### Crystals of space group Cm selected by their longitudinal speed of sound

We ask which of 10 crystals of space group Cm has a longitudinal speed of sound of 3.56 km/s, within 0.08 km/s. The longitudinal speed of sound is calculated with PBEsol in VASP, one candidate at a time.

The mean nearest-neighbour distance of every candidate is already known from earlier calculations and is collected below.

| candidate | mean nearest-neighbour distance (Å) |
|---|---|
| CaMg2CdO4 | 2.027 |
| Ba2Mg4Sb3As | 2.919 |
| Y2Tl2TeS3 | 2.875 |
| ZrHfGe2O8 | 1.865 |
| Al4SbAs3 | 2.481 |
| MgZn3Se4 | 2.456 |
| Al2GaCd3As3Se3 | 2.485 |
| Mg4Te3S | 2.621 |
| TaNbAs4 | 2.597 |
| AlGaSbAs | 2.509 |

Among crystals of space group Cm, a larger mean nearest-neighbour distance has mostly gone together with a lower longitudinal speed of sound in earlier results, and the search makes use of this.

The search starts with AlGaSbAs, whose longitudinal speed of sound is found to be 4.68 km/s. Being above the target, this result leads us to Y2Tl2TeS3, which has a larger mean nearest-neighbour distance of 2.875 Å. The calculation returns 3.51 km/s. That crystal meets the target within the tolerance, so the search concludes here, having taken two runs.